The question addressed here is which biaxial strain in the (0001) plane gives Cd5Se2S3 (R3m) a mean nearest-neighbour distance of 2.552 Å, to within 0.001 Å. Runs are carried out with LDA in CP2K 2026.2. Calculations can be run only at the following settings: 0, +1, +2 and +3 %.

Run one is made at +1 % and gives 2.538 Å.

It is known that stretching a crystal usually moves its atoms apart. With the present value too low, the search therefore moves to +3 %, which returns 2.552 Å. The target is reached to within tolerance, and the search ends.